Among 15 films that contain chlorine, we look for an electron affinity of 2.702 eV with a tolerance of 0.100 eV. The electron affinity of each candidate is calculated with PBEsol in VASP 6.6.1, one at a time.

Earlier calculations give the band gap of each candidate, as listed below.

```
candidate	crystal structure	film	band gap (eV)
SrCl2(010)	Pnnm	6.6 Å	5.146
LaClO(100)	P4/nmm	10.2 Å	4.007
LiAg2BrCl2(11-20)	P3m1	7.7 Å	2.136
Rb2TiCl6(111)	Fm-3m	17.1 Å	2.162
GeSnPCl(11-20)	R3m	7.8 Å	0.431
Sb2PClO(100)	P4/nmm	7.8 Å	0.499
Cs2HfCl6(111)	Fm-3m	17.8 Å	4.168
LaCN2Cl(010)	P2_1/m	4.0 Å	3.677
CsCl(110)	CsCl type	11.5 Å	4.475
Cs2SnCl6(111)	Fm-3m	6.0 Å	2.958
BaLa2Cl8(100)	C2/m	4.2 Å	3.874
Ba2TlPCl2(11-20)	P-6m2	6.7 Å	0.195
K2BrCl(11-20)	R-3m	9.0 Å	4.108
Li2Ag2BrCl3(11-20)	R3m	5.7 Å	2.524
PbCl2(010)	Pnma	4.5 Å	3.137
```

To decide which candidate to try, we use what is known about films that contain chlorine. Earlier results show that those with a larger band gap mostly have a smaller electron affinity.

1. We start with CsCl(110), which gives 0.968 eV.
2. Too low. Following the rule of thumb, we pick LiAg2BrCl2(11-20), with a smaller band gap of 2.136 eV. The result is 4.073 eV.
3. Linear estimate: a band gap of about 3.169 eV. Nearest candidate left: PbCl2(010), with 3.137 eV. Result: 4.021 eV.
4. The value exceeds the target, so a crystal with a larger band gap comes next. For Cs2HfCl6(111), with 4.168 eV, the result is 2.632 eV.

This crystal meets the target of 2.702 eV within the tolerance. The search ends here, after four runs.